The following runs, performed with PET-OMat-S in UPET 0.3.1, seek the share of Hf replaced by Zr that brings the lattice parameter a of Hf2S (P6_3/mmc) to 3.431 Å, with a tolerance of 0.003 Å. Calculations are available only at the following settings: 0, 37.5, 50, 87.5 and 100 %.

The search begins at 37.5 %, where the result is 3.406 Å.

The value is too low, and one run alone does not indicate how the setting should change. A second calculation at 50 % yields 3.412 Å.

The straight line defined by the last two runs meets the target at approximately 90 %. The next run is therefore made at 87.5 %, the nearest available setting, giving 3.433 Å.

The result is within the tolerance, so no further run is needed. In total, three runs were made.